At which biaxial strain in its plane does the band gap of ZrHfSeS3O2 (single layer) come to 1.201 eV, within 0.040 eV? We answer this with LDA runs in VASP 6.6.1. We can run the calculations only at -2, -1, 0, +1 and +2 %.

We begin with -2 %, which yields 0.513 eV. Since the first run already uses an extreme setting and its value is too low, the search can only move one way. -1 % is next and gives 0.709 eV. Right direction, too short a step. The next run at 0 % gives 0.891 eV. We fit a straight line to the last two runs, which hits the target near +1.7 %. The run at +2 %, closest to that, gives 1.220 eV. This meets the target of 1.201 eV, so no further runs are needed.